## Which of the crystals of space group P1 has the wanted minimum direct gap

Calculations with HSE06 in VASP are used to search 8 crystals of space group P1. The target is a minimum direct gap of 2.0 eV, with a tolerance of 0.2 eV. One candidate is calculated at a time. The table gives the mean atomic mass of each candidate. These values are known in advance.

```
candidate,mean atomic mass (u)
GeO2,35
SiO2,20
SnO2,50
Al2CuAgTe4,92
Al2TeSe2,68
Ga2TeSe2,85
Mg2AsP7,34
Pt8SeS7,117
```

Earlier results for crystals of space group P1 show a pattern. Those with a higher mean atomic mass mostly have a smaller minimum direct gap. This guides the choice of candidates.

First, SiO2 is calculated. Its minimum direct gap is 7.6 eV.

The value is too high. A higher mean atomic mass is called for, so Al2CuAgTe4 comes next (92 u). The result is 0.8 eV.

On a linear estimate, the target corresponds to a mean atomic mass of about 79 u. The nearest remaining candidate is Ga2TeSe2, with a mean atomic mass of 85 u. It yields 2.0 eV.

With this result the target is met. The search ends here.